Which of these 11 crystals that contain fluorine has a band gap of 4.054 eV, within 0.050 eV? The band gap is calculated for one candidate at a time with HSE06@PBE in GPAW. Before the calculations, each structure was relaxed with r2SCAN+rVV10. For guidance, here is the known mean atomic mass of each candidate.

```
candidate   structure  mean atomic mass (u)
GeF2       P2_12_12_1                 36.88
SnPbF4         C222_1                 66.98
Ge2OF2           C2/m                 39.85
Ca2GeSnF8        P4mm                 35.29
SnPbF4         P4/nmm                 66.98
Sr2GeSnF8        P4mm                 43.21
Pb2OF2           C2/m                 93.68
TlF              Pbcm                111.69
Ba2GeSnF8        P4mm                 51.50
GeSnPb2F8        P4mm                 63.14
Sn2OF2           C2/m                 58.28
```

For crystals that contain fluorine, the mean atomic mass and the band gap have mostly moved in opposite directions in earlier results. So we pick candidates with that in mind. Candidate one is Ba2GeSnF8, which gives 4.471 eV. That is above the target. A crystal with a higher mean atomic mass should help, so SnPbF4 (C222_1) (66.98 u) is next, giving 4.054 eV. Found it after two runs. The search ends.